Selecting one of the crystals of two elements by its density

This experiment searches 8 crystals of two elements for a density of 4.689 g/cm³, with a tolerance of 0.500 g/cm³. The density of each candidate is obtained separately with r2SCAN in VASP 6.6.1. The candidates with their known mean atomic mass are as follows.

```
candidate  structure  mean atomic mass (u)
TiC          WC type                    30
AuPt         WC type                   196
ZrO2            Pbcn                    41
V4N5            I4/m                    30
Cu2Pt3         P-3m1                   142
Ni2Sn       P6_3/mmc                    79
Si3C            R-3m                    24
Y2Se3           R-3c                    83
```

Earlier results for crystals of two elements show that those with a higher mean atomic mass mostly have a higher density. This guides the choice of candidates.

First to be calculated is Ni2Sn, with 9.589 g/cm³. Too high. Moving to a lower mean atomic mass, the search takes TiC, whose mean atomic mass is 30 u, and obtains 4.606 g/cm³. That identifies the crystal in question, and the search stops here.